Search over pressure for a target change in volume per atom of RbKAu2 (Heusler)

The aim was to find the pressure at which the change in volume per atom of RbKAu2 (Heusler) reached -14.1 %, within 0.5 %. This was answered with PBEsol calculations in VASP. The set of settings was fixed in advance at 1, 2, 3 and 4 GPa, so runs could be made at these values only.

The search began at 2 GPa, which gave -8.7 %. The result exceeded the target, but a single run gave no direction. A second run at 4 GPa gave -14.3 %. With this the target was reached within the tolerance. The search took two runs in total. The runs, interpolated, placed an exact -14.1 % near 3.93 GPa.